**Solution: choosing among crystals that contain germanium by maximum zone-centre phonon frequency without LO shift**

Using PET-OMat-S in UPET, we calculate the maximum zone-centre phonon frequency without LO shift of 12 crystals that contain germanium one by one until we find a maximum zone-centre phonon frequency without LO shift of 276 cm⁻¹ within 20 cm⁻¹. The mean nearest-neighbour distance of every candidate is already known from previous calculations. The values are collected here:

```
candidate            mean nearest-neighbour distance (Å)
Co3Ge2S2 (R-3m)                                    2.270
Mg2SiGeN4 (Pc)                                     1.854
CoPtSiGe (Pmm2)                                    2.385
WSiGe2O8 (C2)                                      1.721
HfTiCu2Ge2 (I4mm)                                  2.592
Nb4Co4SiGe3 (P-43m)                                2.460
Si5Ge3Sn3C5 (R3m)                                  2.092
CoPdSiGe (Pmm2)                                    2.398
Fe3GeC (Pm-3m)                                     2.016
Ni5Ir3Si6Ge2 (Pm)                                  2.349
PdPt3Si2Ge2 (Pm)                                   2.474
MgMnGe (P4/nmm)                                    2.582
```

In earlier work on crystals that contain germanium, crystals with a larger mean nearest-neighbour distance mostly had a lower maximum zone-centre phonon frequency without LO shift. We rely on this trend, within crystals that contain germanium, to pick the next candidate.

The first candidate is Fe3GeC, and its maximum zone-centre phonon frequency without LO shift comes out as 677 cm⁻¹. The value exceeds the target, so Nb4Co4SiGe3, with a larger mean nearest-neighbour distance of 2.460 Å, comes next and gives 334 cm⁻¹. The linear estimate through the last two points is a mean nearest-neighbour distance of about 2.535 Å. We calculate MgMnGe, whose mean nearest-neighbour distance of 2.582 Å is closest, and get 279 cm⁻¹. This crystal matches the target of 276 cm⁻¹, and the search ends after three runs.